Aim: find which of 9 crystals of space group Cm has a minimum direct gap of 2.6 eV, within 0.1 eV. The minimum direct gap is calculated with GLLB-SC in GPAW, one candidate at a time. The structures used here come from a relaxation with PBEsol. That step came first.

Each candidate's mean atomic mass is already available:

| candidate | mean atomic mass (u) |
|---|---|
| Cs2RbKS6 | 58 |
| MgZnSe2 | 62 |
| GeSnTe2 | 112 |
| GaAlP2 | 40 |
| Zn3Cd3SeS5 | 64 |
| Tl3AsSe2S | 125 |
| Ge2Sb2Te4Se | 109 |
| Mg3CdO4 | 31 |
| Ge2SnTe3 | 108 |

Among crystals of space group Cm, a higher mean atomic mass mostly goes with a smaller minimum direct gap, according to earlier results. We use this to choose the next candidate.

The search starts with Cs2RbKS6. Result: 3.0 eV. Too high. So the next candidate has a higher mean atomic mass. This is MgZnSe2, at 62 u. Result: 3.3 eV. The result for MgZnSe2 moved away from the target. This goes against the rule of thumb. So the mean atomic mass is not all that counts. The search goes on. Since the value exceeds the target, Zn3Cd3SeS5 was taken next because of its higher mean atomic mass of 64 u. The result is 2.6 eV. This is the crystal we were looking for. No further candidate is needed.